### A lattice parameter b to order: picking from crystals of space group C222 that contain oxygen

Among 11 crystals of space group C222 that contain oxygen, we look for one whose lattice parameter b is 10.007 Å, give or take 0.010 Å, using PET-OMat-S in UPET 0.3.1 to calculate one candidate after another.

For each candidate, the table below gives its mean atomic mass, which is known beforehand.

| candidate | mean atomic mass (u) |
|---|---|
| HfSi2O6 | 36.7 |
| ZrTi2VO8 | 30.5 |
| ScNb2VO8 | 34.1 |
| Ti3SnO8 | 32.5 |
| HfTa2VO8 | 59.9 |
| HfV2O6 | 41.8 |
| ZrHfV2O8 | 41.6 |
| HfTi2WO8 | 48.8 |
| ZrSi2O6 | 27.0 |
| ScNb2AlO8 | 32.1 |
| TiSi2O6 | 22.2 |

Earlier results for crystals of space group C222 that contain oxygen show that those with a higher mean atomic mass mostly have a larger lattice parameter b. This guides the choice of the next candidate.

The first candidate is HfTi2WO8, with a lattice parameter b of 10.076 Å.

That is too high, so the next candidate should have a lower mean atomic mass: HfV2O6, at 41.8 u. It gives 10.321 Å.

With HfV2O6, the result drifts away from the target instead of toward it, so factors besides mean atomic mass play a part. The search moves on. Since the result is too high, the search turns to ZrSi2O6, whose mean atomic mass is lower at 27.0 u. Its result is 9.991 Å.

The last two results, taken along a straight line, suggest a mean atomic mass of about 27.7 u. Among the remaining candidates, ZrTi2VO8 with 30.5 u lies closest. Its result is 9.988 Å.

Here the rule of thumb fails: ZrTi2VO8 takes the result away from the target. Clearly the mean atomic mass is not the whole story, and the search goes on. Since the result is too low, the search turns to ScNb2AlO8, whose mean atomic mass is higher at 32.1 u. Its result is 10.012 Å.

ScNb2AlO8 meets the target with 10.012 Å, after five runs.